### Finding the biaxial strain in the (0001) plane that sets the volume per atom of GaBAs2 (R3m)

For GaBAs2 (R3m) we seek the biaxial strain in the (0001) plane that brings its volume per atom to 17.651 Å³, allowing a tolerance of 0.040 Å³. The calculations are run with r2SCAN in GPAW. We are restricted to the settings -2.25, -1.5, -0.75 and 0 %, since runs are possible at these and at no others.

The opening run is made at 0 %, and it returns 18.229 Å³.

Our value is too high at this stage. Since stretching a crystal usually gives it more volume, the next setting to try is -0.75 %, and it gives 18.006 Å³.

From a linear estimate, about -1.94 % should hit the target. The closest available setting is -2.25 %, and its result is 17.562 Å³.

The target lies between the results at -2.25 % and -0.75 %, so the next run is at -1.5 %, between the two. It gives 17.784 Å³.

The target of 17.651 Å³ lies between the results for -2.25 % and -1.5 %, which are neighbouring settings, but neither result is within the tolerance. The closer of the two is -2.25 %, with 17.562 Å³. A straight line between the two results reaches the target at about -1.95 %.